We want the biaxial strain in the (11-20) plane at which Sn2SeS3 (P3m1) has a density of 4.68 g/cm³, within 0.02 g/cm³. To find it, runs are made with PBE+D3(BJ) in GPAW 26.7.0. Runs are possible at -3, -1.5, 0, +1.5 and +3 % and at no other settings.

At -3 %, the starting point, the result is 5.14 g/cm³. As things stand the result is too high. We know that stretching a crystal usually lowers its density, and this points towards -1.5 %. That setting gives 5.02 g/cm³. A straight line through the last two runs reaches the target at about +2.7 %. The nearest available setting is +3 %, which gives 4.67 g/cm³. With 4.67 g/cm³ at +3 %, the result is close enough to 4.68 g/cm³, and the search ends after three runs.

Below, the runs just described are listed in the order in which they took place.

| strain (%) | density (g/cm³) |
|---|---|
| -3 | 5.14 |
| -1.5 | 5.02 |
| 3 | 4.67 |